## Tuning the strain normal to the plane of TiO2 (I4_1/amd) through the biaxial strain in the (100) plane

In this example we search for a value of the biaxial strain in the (100) plane. At that value, the strain normal to the plane of TiO2 (I4_1/amd) should be 1.3 %, give or take 0.1 %. We use r2SCAN in VASP 6.6.1 for every run. Keep in mind that only a few settings are available. They are -1.6, -0.8, +0.8 and +1.6 %.

First we try +0.8 %. We obtain −0.6 %. The current value is too low. Here the physics helps, since a crystal that is stretched in a plane usually gets thinner across it. The next setting is therefore −1.6 %. It gives 1.3 %. This result is within the tolerance. No more runs are needed.